Search for the pressure that brings the Drude plasma energy of MgB2 (P6/mmm) to 7.315 eV, within 0.020 eV. The values are calculated with r2SCAN in the unnamed code. The calculations can be done at 0, 5, 10 and 20 GPa and at no other setting.

The search begins at 0 GPa, with a result of 7.079 eV. A value that is too low at an end setting leaves one direction open. The search takes that direction. 10 GPa gives 7.329 eV. The result is close enough to the target 7.315 eV. No further run is needed. Interpolation between the runs puts exactly 7.315 eV at about 9.44 GPa.